Calculations with PBE in CP2K 2026.2 determine the biaxial strain in the (001) plane at which the volume per atom of NiPt3Si4 (Pm) comes to 15.043 Å³, within 0.020 Å³. Runs are available only at 0, +1, +2 and +3 %.

At +1 %, the first result is 14.742 Å³. So far the value was too low. The next setting, +3 %, lies on the side indicated by the fact that stretching a crystal usually gives it more volume. Its result was 15.051 Å³.

This is within the tolerance. The search ends after two runs. Interpolation between the results gives about +2.95 % for exactly 15.043 Å³.